A crystal is sought among 9 crystals that contain mercury whose maximum atomic spin moment lies within 0.200 μB of 3.371 μB. The candidates are calculated in turn with PBE, run in VASP 6.6.1. The mean nearest-neighbour distance of each candidate is known from earlier calculations and is listed below.

| candidate | mean nearest-neighbour distance (Å) |
|---|---|
| ZnFe6HgC2 (Fm-3m) | 2.07 |
| Mn2Co4HgGe (R-3m) | 2.44 |
| Mn2HgSi (P4/mmm) | 2.56 |
| Mn2HgSn (Pmmm) | 2.90 |
| GdCdHgPt (F-43m) | 3.05 |
| MnHg (CsCl type) | 2.87 |
| EuLu3Cd2Hg2 (P-4m2) | 3.19 |
| CdFe2Hg (Heusler) | 2.79 |
| V3Hg8Pd (P4/mmm) | 3.00 |

For crystals that contain mercury, earlier results indicate that a larger mean nearest-neighbour distance mostly goes with a larger maximum atomic spin moment. The search uses this relation.

We start with Mn2HgSi, which gives 2.423 μB. The value is too low. Moving to a larger mean nearest-neighbour distance, we calculate CdFe2Hg, whose mean nearest-neighbour distance is 2.79 Å, and obtain 2.764 μB. This is too low, so a crystal with a larger mean nearest-neighbour distance is taken next: Mn2HgSn, with 2.90 Å. It gives 3.463 μB. Since this value is within the tolerance of the target, the crystal is the one sought, found after three runs.